For HfC (rock salt) I look for the biaxial strain in the (110) plane that brings the volume per atom to 12.27 Å³ within 0.06 Å³. The runs are PBE calculations done in VASP 6.6.1. The available settings are limited to -3, -1.5, 0, +1.5 and +3 %. No other settings can be run.

A first calculation at 0 % yields 12.54 Å³. With the value too high at this point, I use the fact that stretching a crystal usually gives it more volume. Accordingly I run -3 % next, which gives 11.99 Å³. On a straight line through the last two runs the target lies at about -1.5 %, so I go to -1.5 %, the nearest setting on offer. It gives 12.27 Å³. The result 12.27 Å³ at -1.5 % lies close enough to 12.27 Å³, and I stop here, having made three runs.